Locating a crystal with a set effective electron mass among crystals of space group P-3m1

Calculations with r2SCAN+rVV10 in VASP 6.6.1 are made for one candidate at a time to find which of 9 crystals of space group P-3m1 has an effective electron mass of 0.9 mₑ to within 0.1 mₑ. Prior to these calculations, all structures had been relaxed with PBEsol.

Starting point: minimum direct gap per candidate, from earlier calculations.

```
candidate	minimum direct gap (eV)
LuGa2BiO6	2.746
LiSbTe2	0.975
SrNb2Pb3O9	3.039
K2BaS2	3.274
ScGa3O6	2.992
ScAl3O6	5.007
LaYSc2O6	3.713
ScIn3O6	1.853
LuGa2InO6	2.785
```

For crystals of space group P-3m1, earlier results link a larger minimum direct gap to a mostly larger effective electron mass. The next candidate is chosen on that basis. Starting with LuGa2InO6, the calculated effective electron mass is 0.3 mₑ. The value falls short of the target. Next is K2BaS2, which has a larger minimum direct gap (3.274 eV). Result: 0.4 mₑ. Since the result is below target, LaYSc2O6 is chosen for its larger minimum direct gap of 3.713 eV. It gives 0.9 mₑ. This crystal meets the target, and no further candidates need to be checked.